Which strain along [010] under uniaxial stress gives TaW (Cmmm) a mean nearest-neighbour distance of 2.71 Å, within 0.01 Å? Runs with PBEsol in CP2K 2026.2 are used to find it. Runs are available only at -4.5, -3, -1.5 and 0 %.

At 0 %, the first run gives 2.77 Å. The last result was too high. The next setting was chosen on the side indicated by a known effect. That effect is that stretching a crystal usually moves its atoms apart. With -3 %, the value is 2.74 Å.

The last step went the right way but not far enough. The next run is at -4.5 %. It gives 2.72 Å. The target of 2.71 Å is reached within the tolerance. The search ends here after three runs.